Goal: among 14 crystals of space group P6_3/mmc, one with a density of 2.5 g/cm³, within 0.2 g/cm³. The density is calculated per candidate with r2SCAN in the unnamed plane-wave code. Below, the candidates are listed with their known mean atomic mass.

| candidate | mean atomic mass (u) |
|---|---|
| CsTi3 | 69.13 |
| Ir3Mo | 168.15 |
| Ti4AlC3 | 31.81 |
| Si | 28.09 |
| SnTe | 123.16 |
| Y | 88.91 |
| PbS | 119.63 |
| MoTe2 | 117.05 |
| Si2S | 29.41 |
| Al | 26.98 |
| KI | 83.00 |
| Na2GaCd | 57.03 |
| BeC2 | 11.01 |
| N | 14.01 |

Earlier results for crystals of space group P6_3/mmc show that those with a higher mean atomic mass mostly have a higher density. This guides the choice of the next candidate.

For Na2GaCd, the first candidate, the calculation gives 3.8 g/cm³. This is too high, so the next candidate has a lower mean atomic mass: Ti4AlC3, with 31.81 u. It gives 4.4 g/cm³. The result for Ti4AlC3 moved away from the target, against the rule of thumb. The mean atomic mass is therefore not all that counts, and the search goes on. We need a lower value and therefore a lower mean atomic mass. The next candidate, BeC2 (11.01 u), yields 1.6 g/cm³. The last two results, joined by a straight line, point to a mean atomic mass near 17.70 u. Running N, whose mean atomic mass of 14.01 u is the nearest among those left, gives 0.9 g/cm³. With N the result got worse, contrary to the rule of thumb. This shows that the mean atomic mass is only a rough guide. We continue. Since the value is below the target, the next choice is Si, whose mean atomic mass is higher at 28.09 u. The result is 2.3 g/cm³. This is the crystal the search was looking for.